### Pressure as a handle on the lattice parameter c of Re (hcp)

So, for Re (hcp), we're looking for the pressure where the lattice parameter c comes out at 4.475 Å, within 0.002 Å. Each run is an optB88-vdW calculation in Quantum ESPRESSO. Here the choice is fixed in advance: a run is possible at 0, 2.5, 5 and 10 GPa and at no other setting.

Our first run is at 5 GPa, and it returns 4.466 Å.

So far the result is too low. We know that pressure usually shortens the lattice parameters. That points us to 2.5 GPa, which comes out at 4.475 Å. Close enough to 4.475 Å, and the search ends after two runs.